We're looking among 12 crystals that contain gallium for one with a band gap of 1.72 eV, to within 0.10 eV. We work through them one by one, using PBEsol in VASP 6.6.1.

Here is the formation energy of each candidate, from earlier calculations:

```
candidate                  formation energy (eV/atom)
Al2GaAsN2 (I-4m2)                              −0.564
GaNi2As (Pmn2_1)                               −0.383
GaIn5As6 (P-4m2)                               −0.202
NaLi3Ga4S8 (P-4)                               −1.005
GdGaO3 (cubic perovskite)                      −2.601
V2GaAgO6 (P4/mmm)                              −1.657
Ga6Sb2AsP3 (P1)                                −0.259
GaCd2AgSe2S2 (Fmm2)                            −0.521
GaAgHg2S4 (Pmn2_1)                             −0.345
BaZrGa2O6 (P4/mmm)                             −2.337
VGaP (P-62m)                                   −0.286
Al2GaN3 (P6_3mc)                               −1.216
```

Earlier results for crystals that contain gallium show that those with a higher formation energy mostly have a smaller band gap. We can use that to guide the choice.

First up is Al2GaAsN2: 0.00 eV. This is too low. A crystal with a lower formation energy is next. This is V2GaAgO6, with a formation energy of −1.657 eV/atom. It gives 0.00 eV. Since the result is below the target, we pick GdGaO3 with its lower formation energy of −2.601 eV/atom. That gives 1.70 eV. So the search stops here: this crystal is the one, found after three runs.